For MgZnO2 (P3m1), where does the maximum zone-centre phonon frequency without LO shift hit 618.1 cm⁻¹, to within 1.0 cm⁻¹, as we vary the biaxial strain in the (11-20) plane? We find out with rigid-ion Morse in LAMMPS 22 Jul 2025. We're limited here, because the only settings available for a run are 0, +1, +2 and +3 %.

We start at +1 %, which gives 632.1 cm⁻¹.

That's above the target. Since one run can't tell us the direction, we add a run at +3 %, which gives 617.5 cm⁻¹. This lands close enough to 618.1 cm⁻¹, so we are done after two runs.